For Al3SbAs2 (P3m1), the question is which biaxial strain in the (0001) plane gives a mean nearest-neighbour distance of 2.490 Å, to within 0.002 Å. It is answered with MACE-MPA-0 calculations in MACE. Calculations are restricted to -4.5, -3, -1.5 and 0 %, with no values in between.

At 0 %, the first result is 2.502 Å. The value so far is too high. Since stretching a crystal usually moves its atoms apart, the next setting is -3 %, which gives 2.476 Å. From the last two runs, a linear estimate places the target at roughly -1.4 %. The run at -1.5 %, the nearest setting, yields 2.491 Å. This is within the tolerance, so the search ends.